Searching films that contain antimony for a given electron affinity

This section looks for one among 10 films that contain antimony with an electron affinity of 4.358 eV, within 0.020 eV. Candidates are calculated one at a time with PBE in CP2K. These calculations start from structures relaxed with PBEsol. Earlier calculations give the band gap for every candidate. They are listed below.

```
candidate          crystal structure    film  band gap (eV)
VGe2Sb(11-20)                    R3m   3.6 Å           0.31
AlGaInSb3(100)                  Imm2   8.9 Å           0.67
Al2GaSb3(11-20)                 P3m1   8.7 Å           0.66
Al2SbP(11-20)                   P3m1   4.1 Å           1.70
GaInSb2(11-20)                  P3m1   8.9 Å           0.95
Al6Sb3As2P(010)                   Cm  18.7 Å           0.45
Al5Sb2P3(100)                  I-4m2   4.1 Å           1.19
GaIn4SbAs4(11-20)                R3m   4.3 Å           1.42
Ir2SbAsS2(001)                  P2_1  17.7 Å           0.46
Ga2SbAs(11-20)                   R3m  10.4 Å           0.61
```

Among films that contain antimony, the band gap and the electron affinity mostly move in opposite directions. So a larger band gap points to a smaller electron affinity. This guides the next choice. The first calculation is for VGe2Sb(11-20). Its electron affinity is 4.392 eV. This is too high. So the next candidate should have a larger band gap. It is Al6Sb3As2P(010), with a band gap of 0.45 eV. It gives 4.368 eV. That matches the target. No further crystal needs to be checked.